I tried to determine the biaxial strain in the plane normal to [111] at which MgS (rock salt) reaches a shortest interatomic distance of 2.548 Å, allowing a deviation of 0.002 Å. All runs were done with LDA in the unnamed plane-wave code. My calculations are limited to the settings -2.5, -2.08, -1.25, -0.83, -0.42, 0, +0.42, +0.83, +1.25, +1.67, +2.08 and +2.5 %.

I started at 0 % and got 2.565 Å. The value so far was too high. Since stretching a crystal usually moves its atoms apart, I moved to −2.08 %, which gave 2.540 Å. The straight line through the two most recent points meets the target at about −1.41 %, so I chose −1.25 % as the nearest possible setting. This gave 2.549 Å. The result is within the tolerance, which ended the search after three runs.

Here are all the runs described above, in the order in which I carried them out.

| strain (%) | shortest distance (Å) |
|---|---|
| 0 | 2.565 |
| −2.08 | 2.540 |
| −1.25 | 2.549 |